The aim of this search is the strain along [1-100] under uniaxial stress that brings the volume per atom of SiGe (wurtzite) to 21.098 Å³ within 0.010 Å³. All runs use Tersoff in LAMMPS. My runs are restricted to -2.25, -1.5, -0.75 and 0 %.

My first calculation was at −2.25 %. The result is 21.006 Å³. The value so far was too low. Since stretching a crystal usually gives it more volume, I moved to −1.5 %, on the side this points to, and obtained 21.096 Å³. This meets the target within the tolerance, so I concluded the search after two runs.